**The volume per atom of ZnSnO2 (Pm) as a function of pressure: locating the target**

We want the pressure at which the volume per atom of ZnSnO2 (Pm) comes to 12.398 Å³, give or take 0.100 Å³, and we are finding it with PET-OMat-S+D3(BJ) in UPET. Only 0, 4, 8, 12 and 16 GPa are open to us as settings for the runs.

Starting from 8 GPa, we get 13.256 Å³. So far the result is too high. Since pressure lowers the volume per atom, we moved to 12 GPa next, and that gave 12.778 Å³. A straight line through the last two runs reaches the target at about 15.2 GPa. The nearest setting we can use is 16 GPa, which gives 12.382 Å³. That is within the tolerance, so the search ends here after three runs.